To find the biaxial strain in its plane that brings the electron affinity of ZrHfSe2S2 (single layer) to 5.23 eV (tolerance 0.01 eV), we ran a series of PBE calculations in CP2K 2026.2. Only the settings -2, -1, 0, +1 and +2 % are accessible in the present set of runs.

Starting from 0 %, we obtain 5.26 eV.

The value exceeds the target, and with a single run the direction is unknown. At +1 %, a second calculation gives 5.23 eV. Since this result is within the tolerance, no further runs were needed. In total, the search took two runs.